This search runs through 8 crystals that contain lanthanum, one calculation at a time, until one has a Fermi velocity of 5.16 ×10⁵ m/s, within 0.10 ×10⁵ m/s. All calculations use rSCAN in GPAW. The starting point is the volume per atom of each candidate, which earlier calculations have already supplied:

| candidate | structure | volume per atom (Å³) |
|---|---|---|
| LaH2 | fluorite | 15.130 |
| Li2La | P6/mmm | 27.209 |
| LaMg | CsCl type | 31.564 |
| LaCu2 | P6/mmm | 20.655 |
| LaMg3 | Fm-3m | 26.403 |
| LaS | rock salt | 25.463 |
| LaHg | CsCl type | 29.913 |
| LaAg | CsCl type | 27.779 |

Previous results for crystals that contain lanthanum point to a pattern. Those with a larger volume per atom tend to have a lower Fermi velocity, and this pattern steers the search.

The first candidate is LaHg, whose Fermi velocity comes out at 3.23 ×10⁵ m/s. Since the value falls short, the search moves to LaCu2, whose volume per atom of 20.655 Å³ is smaller. It gives 5.58 ×10⁵ m/s. Too high, so we move to a larger volume per atom. The choice is LaMg3, whose volume per atom is 26.403 Å³, and its result is 6.10 ×10⁵ m/s. Contrary to what the volume per atom suggested, LaMg3 takes the result further from the target. The rule of thumb has its limits, and we carry on. To bring the value down toward the target, we take LaAg, with a larger volume per atom of 27.779 Å³. Its result is 5.19 ×10⁵ m/s. That result lies within the tolerance, which makes this crystal the one being sought. The search ends after four runs.